Our goal is a volume per atom of 21.40 Å³ for NbBrN (Pmn2_1), within 0.01 Å³, and the setting we can change is the strain along [100] under uniaxial stress. We find it by running r2SCAN+D3(BJ) calculations in VASP 6.6.1. Only the following settings are open to us for calculations: 0, +0.5, +1 and +1.5 %. Any answer must come from one of these.

As a starting point we choose 0 %, and the calculation gives 21.31 Å³. At this point the result is too low. Here a basic fact helps us: stretching a crystal usually gives it more volume. Following it, we choose +0.5 % for the next run and obtain 21.36 Å³.

A linear estimate from the last two runs puts the target at about +0.90 %. The nearest setting we can use is +1 %, which gives 21.40 Å³. That result lies within the tolerance, and we can stop here. The search took three runs.